The question addressed is which pressure gives ZnSe (wurtzite) a minimum direct gap of 1.347 eV to within 0.010 eV. The answer comes from a series of LDA calculations in Quantum ESPRESSO 7.5. No runs can be made between the listed settings, which are 0, 1, 2, 3 and 4 GPa.

Starting at 0 GPa, the workflow obtains 1.287 eV.

With the starting setting at the edge of what is available and its result below the target, the search can only proceed in one direction. It moves to 2 GPa, where the calculation returns 1.394 eV.

A straight line through the last two runs reaches the target at about 1.1 GPa. The nearest available setting is 1 GPa, which gives 1.342 eV.

This meets the target within the allowed tolerance, and the search ends with three runs in total.